The aim is to find the biaxial strain in the (001) plane at which the density of TaMo5N6 (C2/m) reaches 10.264 g/cm³, within 0.020 g/cm³. Calculations with LDA in Quantum ESPRESSO are used to answer this. The choice is limited to 0, +1, +2 and +3 %, because runs were possible only at these settings.

We start at +3 %, which gives 10.124 g/cm³. Up to this point the value was too low. It is known that stretching a crystal usually lowers its density, so the search moved to +2 % and obtained 10.267 g/cm³. This meets the target within the tolerance, which ended the search.